Here's a search for the biaxial strain in the (001) plane at which SiGe3 (P-4m2) has a volume per atom of 22.38 Å³ (tolerance 0.08 Å³). All runs are Tersoff, done in LAMMPS 22 Jul 2025. Keep in mind that runs are only possible at -3, -1.5, 0, +1.5 and +3 %, so the answer has to be one of those settings.

The first run, at 0 %, gives 21.93 Å³. The current value is too low, and stretching a crystal usually gives it more volume. That makes +3 % the sensible next step. It gave 22.76 Å³. Going by a straight line through the previous two points, the target should be near +1.6 %. At +1.5 %, the nearest setting on offer, the result is 22.35 Å³. That sits within the tolerance of the target, so no further runs are needed. Total: three runs.